### Finding the strain along [11-20] under uniaxial stress that gives W2MoC3 (P-6m2) a chosen density

This section asks what strain along [11-20] under uniaxial stress brings the density of W2MoC3 (P-6m2) to 13.22 g/cm³. A tolerance of 0.01 g/cm³ applies, and the calculations use r2SCAN in VASP. Runs can be carried out at -1, 0, +1 and +2 %, and at no other setting.

The first setting tried is 0 %. It gives 13.25 g/cm³.

So far the value is too high. The relevant fact is that stretching a crystal usually lowers its density. Accordingly, +1 % is tried next. Its result is 13.18 g/cm³.

The settings 0 % and +1 % are neighbours, and their results enclose the target of 13.22 g/cm³. Both fall outside the tolerance. Of the two, 0 % is closer, with 13.25 g/cm³. The target would be reached at about +0.4 % on a straight line between them.